At which biaxial strain in the (001) plane does Ti3Ir2W3 (Pmm2) attain a density of 15.273 g/cm³, to within 0.050 g/cm³? This was determined from PBEsol calculations performed with VASP 6.6.1. Calculations are available only at the following settings: -2.4, -1.2, 0, +1.2 and +2.4 %.

At +2.4 %, the calculation gives 14.275 g/cm³.

It is known that stretching a crystal usually lowers its density. As the value so far was too low, the search moved to 0 %, where the result was 14.766 g/cm³.

A straight line through the last two runs reaches the target at about -2.5 %. The nearest available setting, -2.4 %, gives 15.274 g/cm³.

The tolerance is thus satisfied, and the search terminates after three runs.

For reference, all calculations are collected below in the sequence in which they were carried out.

```
strain (%)  density (g/cm³)
2.4                  14.275
0                    14.766
-2.4                 15.274
```